At which biaxial strain in the (100) plane does the strain normal to the plane of Y2MgGe2 (P4/mbm) reach 1.897 %, within 0.300 %? Calculations with SevenNet-0 in SevenNet answer this. Calculations are available only at -3, -1.5, +1.5 and +3 %.

The first result, at +1.5 %, is −1.645 %.

So far the result is too low, and a crystal that is stretched in a plane usually gets thinner across it. The search therefore continues with −1.5 %, giving 1.843 %.

This is within the tolerance, so the search ends after two runs.